# Selecting among crystals that contain nickel by volume per atom

Which of 12 crystals that contain nickel has a volume per atom of 14.64 Å³, within 0.20 Å³? The candidates were calculated one at a time with PBEsol in Quantum ESPRESSO to answer this.

For every candidate, the table below gives the mean atomic mass, which was known beforehand.

\begin{tabular}{lrr}
\hline
candidate & structure & mean atomic mass (u) \\
\hline
NiCu3 & Pmm2 & 62.3 \\
AlNi & Pnma & 42.8 \\
NiPd2PtSi2 & P-4m2 & 87.1 \\
NiPtGe2 & Pmc2\_1 & 99.8 \\
Al5Ni & R-3c & 32.3 \\
TiNi & CsCl type & 53.3 \\
Ni3PtGe4 & P4/mmm & 82.7 \\
Ti2NiPtGe2 & P-4m2 & 82.5 \\
NbAl2Ni4Mo & P4/mmm & 59.7 \\
FeNi3 & R-3m & 58.0 \\
Al2NiO4 & spinel & 25.2 \\
Ca2TiNiO6 & P4/mmm & 28.3 \\
\hline
\end{tabular}

Since earlier results for crystals that contain nickel mostly pair a higher mean atomic mass with a larger volume per atom, candidates were chosen with this in mind.

Starting with TiNi, the calculation yields 13.08 Å³.

As the result falls short of the target, NiCu3, with a higher mean atomic mass of 62.3 u, is calculated next and gives 11.02 Å³.

The result for NiCu3 moved away from the target, against the rule of thumb, so the mean atomic mass is evidently not all that counts. The search goes on. Being too low, the result leads to NiPd2PtSi2, a candidate with a higher mean atomic mass of 87.1 u. Its calculation gives 14.43 Å³.

Since the result lies below the target, the next candidate has a higher mean atomic mass. It is NiPtGe2, at 99.8 u, and it gives 14.59 Å³.

This is the crystal the search was looking for, so no further candidates were examined.